### Which biaxial strain in the (001) plane puts the mean nearest-neighbour distance of HfTi3C2N2 (Pmmm) where I want it

Question for this entry: at which biaxial strain in the (001) plane does the mean nearest-neighbour distance of HfTi3C2N2 (Pmmm) come to 2.1524 Å (within 0.0010 Å)? I answer it with MACE-MPA-0 runs in MACE. I can only run the calculations at -1, -0.5, 0, +0.5 and +1 %.

Starting at −1 %, I get 2.1473 Å.

So far the result is too low. I know that stretching a crystal usually moves its atoms apart, so the next setting to try was −0.5 %. It gave 2.1524 Å. That matches 2.1524 Å within tolerance. Done.